**Search for a target effective electron mass among crystals of four elements**

Among 10 crystals of four elements, a crystal with an effective electron mass within 0.040 mₑ of 1.134 mₑ is sought. Each candidate is calculated in turn with PBE, using VASP.

The band gap of each candidate, known from earlier calculations, is listed below.

| candidate | structure | band gap (eV) |
|---|---|---|
| NaSc2AgO4 | C2/m | 2.239 |
| HfAl2GeO6 | P4/mmm | 2.038 |
| La3Ti2N3O4 | I-4m2 | 1.040 |
| HfTiPb2O6 | R3m | 2.612 |
| Ba4Zr5PbO15 | Cmmm | 3.232 |
| HfSiGeSe6 | P2 | 0.693 |
| Sr2GaSbO6 | I4/m | 1.282 |
| YSc2InN4 | P4/mmm | 0.336 |
| Ba3SrIn4O10 | P1 | 0.935 |
| Ba4MgZnAs4 | I222 | 0.712 |

Since earlier results for crystals of four elements mostly pair a larger band gap with a larger effective electron mass, the candidates are chosen accordingly.

We start with YSc2InN4, which gives 0.240 mₑ. This is too low, so a crystal with a larger band gap is next: HfTiPb2O6, with a band gap of 2.612 eV. It gives 1.357 mₑ. From a straight line through the two latest results, the target corresponds to a band gap of roughly 2.158 eV. Among the remaining crystals, NaSc2AgO4 (2.239 eV) is closest. Its result is 0.481 mₑ. The search produced no match. Its rule and the results obtained narrow the required band gap to between 2.239 eV and 2.612 eV, and no candidate still untested lies in that range. Of the crystals computed, HfTiPb2O6 gave the closest value, 1.357 mₑ.